At what biaxial strain in the (001) plane does Si3Ge5Sn2 (Imm2) have a mean nearest-neighbour distance of 2.4763 Å, to within 0.0010 Å? I find out with calculations in tblite 0.8.0, using GFN1-xTB. Only the settings -2, -1, 0, +1 and +2 % are open to calculation.

I start at 0 % and obtain 2.4702 Å. I next try +2 %, because the current value is too low and stretching a crystal usually moves its atoms apart. The run gives 2.4835 Å. The linear estimate through the last two points is +0.9 %. Taking the nearest available setting, +1 %, I obtain 2.4767 Å. This is within the tolerance, so I stop here.